Runs with SevenNet-l3i5 in SevenNet determine the biaxial strain in the (0001) plane at which Co2NiSiGe (P-6m2) has a mean nearest-neighbour distance of 2.325 Å, within 0.002 Å. Only the settings -3, -1.5, 0, +1.5 and +3 % are available for this search.

The search begins at 0 %, which yields 2.336 Å.

The current value is too high. It is known that stretching a crystal usually moves its atoms apart. This points the search to −1.5 %, and the run there gives 2.324 Å.

This meets the target of 2.325 Å within the tolerance, so no further run follows.

An interpolation between the runs puts the exact value of 2.325 Å near −1.37 %.